Searching crystals of space group R3m for a target minimum direct gap

The minimum direct gap should be 2.64 eV, within 0.10 eV. Candidates: 15 crystals of space group R3m, calculated in turn with PBEsol in SIESTA. All geometries come from a prior relaxation with r2SCAN. Candidates with their known mean atomic mass:

| candidate | mean atomic mass (u) |
|---|---|
| Ti2Si3C5 | 24.0 |
| B2AsP | 31.9 |
| AlN | 20.5 |
| ScBiO3 | 60.4 |
| ZnCd4Se2S3 | 76.9 |
| Na2Zr3Cl8 | 46.4 |
| Zn7Se3S4 | 58.8 |
| ScZnGaO4 | 34.9 |
| Ga3B2As5 | 60.5 |
| GaInP2 | 61.6 |
| Al7As6P | 47.8 |
| InAlN2 | 42.5 |
| AlInSbP | 73.6 |
| Tl3AsSe3 | 132.1 |
| MgScGaO4 | 29.0 |

For crystals of space group R3m, earlier results link mean atomic mass and minimum direct gap: where the mean atomic mass is higher, the minimum direct gap is mostly smaller. This sets the order of the search. The search starts at Tl3AsSe3, which gives a minimum direct gap of 0.74 eV. Too low. ZnCd4Se2S3, whose mean atomic mass is 76.9 u, is lower in mean atomic mass and gives 0.63 eV. The rule of thumb fails for ZnCd4Se2S3: its result moved away from the target. So mean atomic mass is not the only factor. The search goes on. To bring the value up, B2AsP is chosen for its lower mean atomic mass (31.9 u). Result: 2.69 eV. This crystal matches the target within the tolerance, which ends the search after three runs.